### Finding the biaxial strain in the (001) plane at which CdHg2Te3 (C2) reaches a target density

The question addressed here is which biaxial strain in the (001) plane brings the density of CdHg2Te3 (C2) to 7.237 g/cm³, to within 0.020 g/cm³, and it is answered by a series of PBE calculations with VASP 6.6.1. Only the settings -1.2, 0, +1.2 and +2.4 % are admissible in the runs, which means that the search proceeds over these values alone.

Starting at 0 %, we obtain 7.347 g/cm³. As the current result is too high and stretching a crystal usually lowers its density, the search continues on the side this indicates, with +1.2 %. That run gives 7.226 g/cm³. With this value inside the tolerance, the search is complete after two runs. An interpolation between the calculated points indicates that the value would equal 7.237 g/cm³ at roughly +1.09 %.